I looked for a crystal among 10 crystals of space group P4/nmm that contain germanium whose maximum lasting d-shell moment is 0.11 μB, allowing 0.01 μB either way, using PBEsol+DMFT in w2dynamics 1.1.5 on the bands of Quantum ESPRESSO 7.5 on one candidate at a time. Before these calculations I relaxed the structures with r2SCAN. DMFT describes the paramagnet at 600 K. The maximum instantaneous d-shell moment of each candidate is known from earlier calculations:

```
candidate,max. instantaneous moment of a d shell (μB)
AlCoGe,1.32
NiPtGe,0.96
NiPdGe,0.97
HfTiGe,1.64
TiVGe,1.85
CaNiGe,0.97
CoSiGe,1.30
NiSiGe,0.98
ZrTiGe,1.65
AlFe2Co4Ge,2.77
```

The choice is guided by earlier results for crystals of space group P4/nmm that contain germanium, where a larger maximum instantaneous d-shell moment has mostly come with a larger maximum lasting d-shell moment.

The first candidate is NiPdGe, and its maximum lasting d-shell moment comes out as 0.02 μB. The result is too low. Next is NiSiGe, whose maximum instantaneous d-shell moment is larger at 0.98 μB, and it gives 0.03 μB. Too low, so I move to a larger maximum instantaneous d-shell moment and pick CoSiGe (1.30 μB). The result is 0.04 μB. The value falls short, so the next candidate is AlCoGe, with the larger maximum instantaneous d-shell moment of 1.32 μB. I get 0.12 μB. So this is the one, found after four runs.